### Which of the films with (11-20) faces has the wanted surface energy

The task is to find, among 9 films with (11-20) faces, one with a surface energy of 0.59 J/m², to within 0.04 J/m². Each candidate is calculated separately with SevenNet-l3i5+D3(BJ) in SevenNet 0.13.0. The following table collects the mean nearest-neighbour distance of the candidates from earlier calculations.

| candidate | crystal structure | film | mean nearest-neighbour distance (Å) |
|---|---|---|---|
| GaAlAs2(11-20) | P3m1 | 8.0 Å | 2.435 |
| KSrCO3F(11-20) | P-6m2 | 13.1 Å | 1.832 |
| ZnSiN2(11-20) | R3m | 6.1 Å | 1.757 |
| Sr2NF(11-20) | R-3m | 7.6 Å | 2.433 |
| In3SbAs2(11-20) | P3m1 | 8.8 Å | 2.689 |
| MgCdSeS(11-20) | R3m | 8.4 Å | 2.460 |
| Sc2O3(11-20) | R3m | 6.8 Å | 1.989 |
| GaInAsP(11-20) | R3m | 6.2 Å | 2.424 |
| AlGa2N3(11-20) | P3m1 | 6.3 Å | 1.865 |

To choose among the candidates, we use what earlier results for films with (11-20) faces show: a larger mean nearest-neighbour distance mostly comes with a lower surface energy.

First calculated is In3SbAs2(11-20), and the result is 0.52 J/m².

Because this is too low, we try MgCdSeS(11-20), which has a smaller mean nearest-neighbour distance (2.460 Å), and obtain 0.61 J/m².

With this result the search is complete, and this is the crystal that was looked for.